Which of 13 crystals of space group R3m has a bulk modulus of 63.6 GPa, within 3.0 GPa? We calculate the bulk modulus for one candidate at a time. Each run uses PBE in CP2K.

We start from known values. The table shows the volume per atom of each candidate, taken from earlier calculations.

```
candidate  volume per atom (Å³)
MgSnN2                     14.8
SiGe7Sn2                   26.1
CsRbICl                    48.6
ScAuTe2                    33.3
Si6SnPb                    24.3
SiGePb2                    32.0
Cd3Hg2Te5                  36.8
SiPb3                      37.6
SiSn2Pb7                   40.2
Li3NbTe3S                  33.9
Al4AsP3                    21.6
GaAlSb2                    30.3
CdZnS2                     23.2
```

We know something about crystals of space group R3m from earlier results. When their volume per atom rises, their bulk modulus mostly falls. So a candidate with a larger volume per atom likely has a lower bulk modulus.

We begin with Cd3Hg2Te5, which gives 34.8 GPa. Too low. We move to a smaller volume per atom and choose SiGe7Sn2 (26.1 Å³). The result is 53.6 GPa. A straight line through the last two results puts the target at a volume per atom of about 20.4 Å³. Of the remaining candidates, Al4AsP3 comes nearest, with 21.6 Å³. It gives 78.0 GPa. A linear estimate from the last two results points to a volume per atom near 24.3 Å³. The closest remaining candidate is Si6SnPb (24.3 Å³). The result is 65.5 GPa. The value agrees with 63.6 GPa within the tolerance. So this crystal is the one we wanted.